# TiVSi4 (Amm2): adjusting strain along [001] under uniaxial stress to obtain a required mean nearest-neighbour distance

The mean nearest-neighbour distance of TiVSi4 (Amm2) is to be brought to 2.4952 Å, within 0.0006 Å, by adjusting the strain along [001] under uniaxial stress. All runs use PBE in GPAW. The admissible settings are limited to -3, -1.5, 0, +1.5 and +3 %.

The first run, at +1.5 %, gives 2.4858 Å. The first value lies below the target. To determine which way to proceed, a second calculation is made at 0 %, giving 2.4884 Å.

On a linear estimate from the last two runs, about -3.9 % is required. The run at -3 %, closest to this, gives 2.4954 Å. With this result inside the tolerance, the search stops.

For reference, every run from the preceding account is given below in the sequence in which it was made.

| strain (%) | mean nearest-neighbour distance (Å) |
|---|---|
| 1.5 | 2.4858 |
| 0 | 2.4884 |
| -3 | 2.4954 |